Calculations with PBE in VASP determine at which strain along the line at right angles to a shortest lattice vector under uniaxial stress the mean nearest-neighbour distance of GeBi2Te2Se2 (single layer) reaches 2.9356 Å, to within 0.0008 Å. Calculations are available only at -2, -1, 0, +1 and +2 %.

At 0 %, the first run yields 2.9502 Å.

The current value is too high, and stretching a crystal usually moves its atoms apart. This points to -2 % as the next setting. It gives 2.9355 Å. This matches the target within the tolerance. The search ends here, after two runs.